For BaTiSO2 (Pmm2), the biaxial strain in the (010) plane is to be found at which the mean nearest-neighbour distance equals 2.1590 Å within 0.0008 Å. To this end, a series of calculations is performed in Quantum ESPRESSO with PBEsol. Runs were possible at -2.4, -1.6, -0.8 and 0 % only, and the discussion below is confined to these settings.

The search begins at -2.4 %, where the result is 2.1489 Å.

At -0.8 %, the calculation gives 2.1595 Å. This setting was selected because the preceding value was too low and because stretching a crystal usually moves its atoms apart. This is sufficiently close to the target value of 2.1590 Å, and the search ends here.